The question is which of 13 crystals of space group P-3m1 has a formation energy of -4.23 eV/atom, within 0.20 eV/atom. I calculated the formation energy with LDA in VASP, one candidate at a time. The mean atomic mass is already known for every candidate:

<table>
<tr><th>candidate</th><th>mean atomic mass (u)</th></tr>
<tr><td>ScGaCu2O4</td><td>38.22</td></tr>
<tr><td>NiPt2Si6</td><td>68.60</td></tr>
<tr><td>Sr2CaF6</td><td>36.59</td></tr>
<tr><td>Co2NiGe6</td><td>68.04</td></tr>
<tr><td>LaYSc2O6</td><td>41.37</td></tr>
<tr><td>Mn2ZnTe3</td><td>93.01</td></tr>
<tr><td>Hf4Nb</td><td>161.37</td></tr>
<tr><td>TiMo3C2N2</td><td>48.47</td></tr>
<tr><td>Ce2ZrS6</td><td>62.65</td></tr>
<tr><td>NaAg2Au2P4</td><td>84.06</td></tr>
<tr><td>Ga2Ge2Se5</td><td>75.51</td></tr>
<tr><td>BaMg2Bi2</td><td>120.78</td></tr>
<tr><td>AuPdSn2</td><td>135.20</td></tr>
</table>

Earlier results for crystals of space group P-3m1 show that a higher mean atomic mass mostly goes with a higher formation energy, so that's a useful guide for picking the next candidate. The first calculation is for TiMo3C2N2. It gives -0.82 eV/atom. That's above the target. Next is Sr2CaF6, whose mean atomic mass is lower at 36.59 u, and it gives -4.21 eV/atom. This crystal fits -4.23 eV/atom, which means the search is over after two runs.